# Tuning the mean nearest-neighbour distance of Zr2HfTiO8 (C222) through the share of O replaced by S

For Zr2HfTiO8 (C222), we look for the share of O replaced by S that brings the mean nearest-neighbour distance to 2.097 Å, allowing a tolerance of 0.020 Å. Each run is a MACE-MPA-0+D3(BJ) calculation in MACE. We are restricted here to a fixed set of settings, namely 0, 12.5, 50, 75 and 100 %.

A first run at 12.5 % gives a value of 2.046 Å. That lies below the target. To see which direction helps, we add a run at 50 %, and obtain 2.093 Å. This value is close enough to the target, so the search is finished.